## Density of Mo2TeSeS2 (P3m1) as a function of biaxial strain in the (0001) plane

The aim was to find the biaxial strain in the (0001) plane at which the density of Mo2TeSeS2 (P3m1) reached 6.54 g/cm³, within 0.02 g/cm³. This was answered with r2SCAN+D3(BJ) calculations in VASP. No runs were possible between or beyond the listed settings, which were -3, -2, -1 and 0 %.

The search began at 0 %, which gave 6.37 g/cm³.

Because stretching a crystal usually lowers its density and the value so far was too low, the setting −2 % was tried next. It gave 6.58 g/cm³.

Since the target fell between the runs at −2 % and 0 %, −1 % was tried next and gave 6.47 g/cm³.

Neither −2 % nor −1 %, adjacent among the available settings, gave a result within the tolerance, although 6.54 g/cm³ lay between their results. Interpolating linearly between the two suggested about −1.6 %. The better result came from −2 %, with 6.58 g/cm³.

Each run described above appears below, in the order in which it was made.

```json
[
  {"strain (%)": 0, "density (g/cm³)": 6.37},
  {"strain (%)": -2, "density (g/cm³)": 6.58},
  {"strain (%)": -1, "density (g/cm³)": 6.47}
]
```